## Screening crystals that contain silicon by effective hole mass

To find which of 9 crystals that contain silicon reaches an effective hole mass of 1.607 mₑ (within 0.100 mₑ), I calculated candidates one after the other using optB86b-vdW in VASP. Relaxation of the structures was done earlier, with PBEsol. For each candidate, the band gap is known from previous calculations:

```
candidate,structure,band gap (eV)
ZnHgSiSe2S2,P-4,1.13
Si7Ge3,Imm2,0.42
HfSi2GeO8,Pm,2.01
Si7Ge,Amm2,0.51
TiSi3C4,P-4m2,1.09
Li4SiGeO6,Cm,4.28
Ba2SiGeF12,C2/m,6.16
Si3SnO8,R3m,3.17
SiSn3O8,Pmm2,1.36
```

For crystals that contain silicon, previous results suggest that the band gap and the effective hole mass mostly rise together. Candidates with a larger band gap should therefore have a larger effective hole mass, and I chose on that basis.

The first candidate was Li4SiGeO6, and its effective hole mass came out as 2.671 mₑ. Since the result was too high, I moved to a crystal with a smaller band gap, HfSi2GeO8 (2.01 eV), and got 1.647 mₑ. That puts it within the tolerance, so I stopped the search with this crystal.